### Finding a crystal with a given volume per atom among crystals that contain antimony

Using PBE in VASP, we look for a crystal with a volume per atom of 25.96 Å³, within 0.70 Å³, among 10 crystals that contain antimony. The candidates are calculated one by one.

The table below lists the mean atomic mass of each candidate, which is already known.

```
candidate   structure  mean atomic mass (u)
Tb4CoSb9         C2/m                 127.9
AlGaBiSb          R3m                 106.9
Ca2TaSbO6      P4/mmm                  47.9
B4Sb3N           Pmm2                  52.8
BaMnSbF        P4/nmm                  83.3
In8Sb3As5        Pmm2                 103.7
Ga5SbP4           R3m                  59.4
Mn2CoNiSb2        R3m                  78.5
LaFeSb3          Pbcm                 112.0
Hf6BiSb         P-6m2                 175.2
```

For crystals that contain antimony, a higher mean atomic mass mostly goes with a larger volume per atom, according to earlier results. This helps us decide which candidate to try. Starting with Mn2CoNiSb2, we get a volume per atom of 16.74 Å³. The value is too low, so we choose Tb4CoSb9, which has a higher mean atomic mass of 127.9 u. The calculation gives 26.38 Å³. That meets the target of 25.96 Å³ within the tolerance, so this is the crystal we wanted.